The aim is a crystal among 12 films that contain magnesium whose band gap is 3.114 eV, within 0.100 eV. The band gap is obtained with PBE in VASP for one candidate after another.

The following values of mean nearest-neighbour distance come from earlier calculations on the candidates.

| candidate | crystal structure | film | mean nearest-neighbour distance (Å) |
|---|---|---|---|
| MgSiO3(100) | C2/m | 10.4 Å | 1.785 |
| Mg2Sn(111) | antifluorite | 3.9 Å | 2.887 |
| MgBe2Pb2S5(100) | C2/m | 19.3 Å | 2.293 |
| Li2Mg5W7(100) | – | 12 Å, Li at the surface | 2.672 |
| Mg3TeSeS(11-20) | P3m1 | 4.3 Å | 2.484 |
| MgCd2Se3(10-10) | P6_3mc | 7.5 Å | 2.579 |
| MgSiN2(11-20) | R3m | 7.7 Å | 1.778 |
| KMg2(110) | – | 11 Å, Mg at the surface | 3.702 |
| Mg4ZnO5(001) | Immm | 7.5 Å | 2.046 |
| MgF2(001) | rutile | 10.8 Å | 1.953 |
| Mg2SeS(11-20) | P3m1 | 12.5 Å | 2.459 |
| MgSnP2(110) | I-42d | 6.3 Å | 2.498 |

For films that contain magnesium, earlier results link the mean nearest-neighbour distance to the band gap: where the mean nearest-neighbour distance is larger, the band gap is mostly smaller. The choice of candidates follows this.

First, KMg2(110) is calculated: 0.000 eV.

The result falls short of the target. Li2Mg5W7(100), whose mean nearest-neighbour distance is smaller at 2.672 Å, follows and gives 0.000 eV.

Too low, so the search moves to a smaller mean nearest-neighbour distance. MgSiO3(100), with 1.785 Å, gives 3.065 eV.

MgSiO3(100) meets the target with 3.065 eV, after three runs.